Using SevenNet-0+D3(BJ) in SevenNet 0.13.0, we determine at which biaxial strain in the (0001) plane the volume per atom of Sn2SeS3 (P3m1) comes to 23.017 Å³, within 0.020 Å³. The runs were limited to -1, 0, +1 and +2 %, and any answer has to be chosen from among these settings.

Run one is made at 0 %. It gives 22.681 Å³. Because stretching a crystal usually gives it more volume, a result that is too low tells us which side to search on. The next run uses +1 % and gives 22.840 Å³. The last two results, joined by a straight line, reach the target at about +2.1 %. Taking the nearest available setting, +2 %, gives 23.015 Å³. Since this lies within the tolerance, the search is finished.